### Finding a suitable effective hole mass among crystals that contain aluminium

I wanted to find out which of 14 crystals that contain aluminium had an effective hole mass of 0.80 mₑ, within 0.05 mₑ. The candidates were calculated one at a time with LAK in VASP. Earlier calculations had given the minimum direct gap for each candidate, as shown in the following table.

\begin{tabular}{lr}
\hline
candidate & minimum direct gap (eV) \\
\hline
Al3As2P (I-4m2) & 2.53 \\
Al2InAs3 (P3m1) & 1.55 \\
ZrAl2PbO6 (R32) & 3.20 \\
AlAs (wurtzite) & 2.49 \\
BaZrAl2O6 (P4/mmm) & 2.56 \\
AlGa3Sb4 (Cm) & 0.37 \\
AlBN2 (P3m1) & 5.93 \\
Al5Sb3As2 (I-4m2) & 1.37 \\
LuYAl2O6 (R32) & 6.04 \\
CaHfAl2O6 (P4/mmm) & 3.44 \\
La2LuAlO6 (C2/m) & 4.50 \\
AlIn3P4 (Pm) & 1.92 \\
ScAlIn2N4 (Cm) & 2.00 \\
CaAl2C2 (P-3m1) & 2.43 \\
\hline
\end{tabular}

The choice was guided by earlier results for crystals that contain aluminium, in which a larger minimum direct gap was mostly found together with a larger effective hole mass.

First, CaAl2C2 was calculated, giving an effective hole mass of 0.48 mₑ.

Since the result was below the target, I moved to a larger minimum direct gap and took CaHfAl2O6 (3.44 eV). This gave 0.85 mₑ.

At 0.85 mₑ, CaHfAl2O6 was close enough to 0.80 mₑ, and the search was complete after two runs.